I ask at which strain along [100] under uniaxial stress the uniaxial stress of SiO2 (rutile) reaches 14.5 GPa, within 2.0 GPa, and answer it with BKS calculations in LAMMPS. The available settings are limited to -3, -1.5, +1.5 and +3 %. No other settings can be run.

At -1.5 % the result is -7.9 GPa. So far the result is too low. It is known that more stretching needs more tensile stress. This points me to +1.5 %, and that run gives 7.6 GPa. A straight line through the last two runs reaches the target at about +2.8 %. The nearest setting available is +3 %, which gives 14.9 GPa. This meets the target of 14.5 GPa within the tolerance, so no further run is needed.